A target effective hole mass among crystals with the half-Heusler structure that contain arsenic

The aim is to find, among 9 crystals with the half-Heusler structure that contain arsenic, one with an effective hole mass of 0.243 mₑ, within a tolerance of 0.010 mₑ. The calculations use r2SCAN in VASP 6.6.1 and are done one candidate at a time. The table below lists the minimum direct gap of each candidate, taken from earlier calculations.

```
candidate  minimum direct gap (eV)
TiIrAs                         1.1
TaRuAs                         1.3
TiRhAs                         2.0
HfRhAs                         0.7
ScNiAs                         1.3
NbRuAs                         1.9
ZrCoAs                         2.2
ZrRhAs                         1.7
ScPdAs                         0.9
```

Earlier results for crystals with the half-Heusler structure that contain arsenic show that those with a larger minimum direct gap mostly have a larger effective hole mass. This guides the choice of the next candidate. We start with ZrRhAs. Its effective hole mass is 0.333 mₑ. The result lies above the target, so the search moves to a smaller minimum direct gap. TaRuAs, at 1.3 eV, gives 0.617 mₑ. Contrary to the rule of thumb, TaRuAs takes us further from the target. The minimum direct gap clearly does not decide everything, and we carry on. Since the result exceeds the target, the next choice is HfRhAs, whose minimum direct gap of 0.7 eV is smaller. It yields 0.248 mₑ. This crystal is the one the search was for. It took three runs to find it.